# Search over biaxial strain in the (001) plane for a target density of AlGaPN (Cm)

The biaxial strain in the (001) plane is sought at which the density of AlGaPN (Cm) comes to 3.880 g/cm³, to within 0.007 g/cm³. Runs use PBEsol with VASP. The answer is limited to the computed settings, which are -1.6, -0.8, 0, +0.8 and +1.6 %.

The search begins at 0 % with a result of 3.915 g/cm³. So far the value is too high. It is known that stretching a crystal usually lowers its density. Accordingly +1.6 % is tried next and yields 3.850 g/cm³.

Drawing a straight line through the last two runs puts the target near +0.86 %. The closest available setting is +0.8 %, which gives 3.882 g/cm³. With 3.882 g/cm³ at +0.8 %, the result is within tolerance, and the search ends after three runs.